Finding the right pressure for a chosen volume per atom in Sc (hcp)

We look for the pressure that gives Sc (hcp) a volume per atom of 22.91 Å³, within 0.09 Å³. Each run is a SevenNet-0 calculation in SevenNet. Runs were possible at a fixed set of settings only. These were 0, 1.5, 3 and 4.5 GPa.

The first run is at 0 GPa. It gives 24.64 Å³. The search tries 3 GPa next and gets 23.37 Å³. The reason for this choice is simple. The value was too high, and pressure lowers the volume per atom. A linear estimate from the last two results points to about 4.1 GPa. We run the closest setting, 4.5 GPa, and get 22.85 Å³. That meets the target of 22.91 Å³, so the search is over.